The aim was to find the pressure at which KCuH2O2 (C2) has a volume per atom of 11.63 Å³, to within 0.20 Å³, using PET-OMAD-S calculations in UPET. Calculations are available only at 0, 2.5, 5 and 10 GPa, so the answer is limited to these settings.

We started at 0 GPa, which gives 13.66 Å³. It is known that pressure lowers the volume per atom. As the value so far is too high, the search turned to 5 GPa, where the result was 11.19 Å³. Since the results at 0 GPa and 5 GPa bracket the target, the next run was at 2.5 GPa, in between. It gives 12.09 Å³. The neighbouring settings 2.5 GPa and 5 GPa bracket the target of 11.63 Å³, but both results fall outside the tolerance, and the search stops without a match. The nearest result is 11.19 Å³ at 5 GPa. Joining the two results by a straight line gives about 3.8 GPa for the target.